Progress on screening lutetium-doped crystals by substitution energy

The task is to pick out, from 13 lutetium-doped crystals, one with a substitution energy of -0.36 eV within 0.06 eV. The candidates are calculated singly with PET-MAD-S 1.6 in UPET 0.3.1. From previous calculations we know the distance to the site's neighbours for every candidate. Here they are:

```
candidate   crystal structure                      defect  mean distance to neighbours (Å)
SrCu4As2                 R-3m  Lu-doped, cell of 28 atoms                            3.209
LiInAg2               Heusler  Lu-doped, cell of 32 atoms                            3.041
CaMgZn4As4               P2/m  Lu-doped, cell of 40 atoms                            2.895
ScB2                   P6/mmm  Lu-doped, cell of 54 atoms                            2.555
CdS               zinc blende  Lu-doped, cell of 32 atoms                            2.548
La2Mg17                  R-3m  Lu-doped, cell of 38 atoms                            3.736
MoP                   WC type  Lu-doped, cell of 36 atoms                            2.558
YB6                     Pm-3m  Lu-doped, cell of 56 atoms                            3.008
LaBC                     I4mm  Lu-doped, cell of 24 atoms                            2.719
YGe3                     Cmcm  Lu-doped, cell of 32 atoms                            3.008
BaSrBi6                P4/mmm  Lu-doped, cell of 32 atoms                            3.417
ThBiSe                 P4/nmm  Lu-doped, cell of 24 atoms                            3.219
ZrSO                   P4/nmm  Lu-doped, cell of 24 atoms                            2.262
```

We lean on earlier results for lutetium-doped crystals, in which a larger distance to the site's neighbours mostly goes together with a higher substitution energy. First up is Lu-doped SrCu4As2, with a substitution energy of 0.31 eV. That is too high, so we moved to a crystal with a smaller distance to the site's neighbours: Lu-doped CaMgZn4As4, at 2.895 Å. It gives 0.35 eV. For Lu-doped CaMgZn4As4 the result moved away from the target, which shows that the distance to the site's neighbours alone does not settle it. The search continues. To bring the value down to the target, we chose a crystal with a smaller distance to the site's neighbours, namely Lu-doped MoP at 2.558 Å. The result is -0.39 eV. This crystal meets the target of -0.36 eV, which completes the search.